The question here is which share of Cl replaced by Br brings the band gap of LiCl (rock salt) to 5.38 eV, with a tolerance of 0.07 eV. The runs were done with PBE in CP2K. Only the settings 0, 25, 50, 75 and 100 % are available for runs.

Our first run is at 25 %. It yields 5.74 eV.

The result lies too high. A single run shows no direction, so we add one at 50 %, giving 5.36 eV.

That is close enough to the target of 5.38 eV, and the search stops.